We now seek, among 14 crystals of space group I-42d, a crystal with a band gap of 2.2 eV, allowing 0.1 eV. The band gap is obtained with WC in FLEUR for one candidate after another. The crystal structures had been relaxed beforehand with another method, r2SCAN.

The following table lists the known mean atomic mass of every candidate.

```
candidate  mean atomic mass (u)
In2AsP                     83.9
LiGaS2                     35.2
In2BiAs                   128.4
MgHgTe2                   120.0
Mg2SeS                     39.9
GaAlP2                     39.7
ScCuS2                     43.2
InAuTe2                   141.7
GaAgSe2                    83.9
CuInS2                     60.6
CdSiP2                     50.6
CuBSe2                     58.1
AlAuTe2                   119.8
Mg2TeSe                    63.8
```

For crystals of space group I-42d, previous results indicate that the mean atomic mass and the band gap tend to move in opposite directions, those with a higher mean atomic mass mostly having a smaller band gap. We use this to pick candidates.

1. We begin with InAuTe2 and obtain 0.0 eV.
2. Too low. Following the rule of thumb, we choose Mg2TeSe, whose mean atomic mass of 63.8 u is lower, and find 2.2 eV.

Its result lies within the tolerance of the target, so this is the crystal sought, found after two runs.